# Search for a given electron affinity among films with (11-20) faces

For 9 films with (11-20) faces, the electron affinity is calculated successively with PBEsol in VASP 6.6.1 until one is found with a value of 4.1 eV, within 0.1 eV. The calculations rest on crystal structures obtained beforehand by relaxation with r2SCAN.

The table below lists the band gap of every candidate, taken from earlier calculations.

| candidate | crystal structure | film | band gap (eV) |
|---|---|---|---|
| AlBPN(11-20) | P3m1 | 6.3 Å | 1.844 |
| Ge2SnTe2Se(11-20) | P3m1 | 8.4 Å | 0.742 |
| Si5Sn(11-20) | P3m1 | 8.0 Å, H-capped | 1.087 |
| AlGa2In2Sb5(11-20) | R3m | 4.5 Å | 1.109 |
| Si2GeSn(11-20) | P3m1 | 4.1 Å, H-capped | 2.415 |
| SrGaSiH(11-20) | P3m1 | 8.4 Å | 0.503 |
| Ga2SbAs(11-20) | P3m1 | 10.6 Å | 0.782 |
| Y2ScAlO6(11-20) | P-6m2 | 7.1 Å | 3.209 |
| PbSbAsO6(11-20) | P312 | 5.2 Å | 2.959 |

For films with (11-20) faces, the electron affinity has been found in most cases to decrease as the band gap increases, which informs the selection of the next candidate.

1. The initial candidate, PbSbAsO6(11-20), gives a value of 3.6 eV.
2. The value lies below the target. The next candidate is therefore Si2GeSn(11-20), with a smaller band gap of 2.415 eV, and its calculation yields 3.0 eV.
3. Against the expectation from the rule of thumb, Si2GeSn(11-20) gives a value further from the target. The band gap is therefore not the sole factor, and the search proceeds. As the result is too low, Ge2SnTe2Se(11-20) is chosen next, its band gap of 0.742 eV being smaller. It produces 4.1 eV.

This crystal thus satisfies the condition of the search, which ends here.